This section determines the strain along [001] under uniaxial stress for which the mean nearest-neighbour distance of BeBr2 (Ibam) is 2.183 Å within 0.001 Å. All runs use PBE+D3(BJ) in VASP. Runs are available at -3.6, -2.4, -1.2 and 0 % and at no intermediate or further settings.

Starting at 0 %, the calculated value is 2.189 Å.

It is known that stretching a crystal usually moves its atoms apart. With the current value too high, this points to -2.4 % as the next setting. The run gave 2.183 Å.

This is within the tolerance, so the search ends after two runs.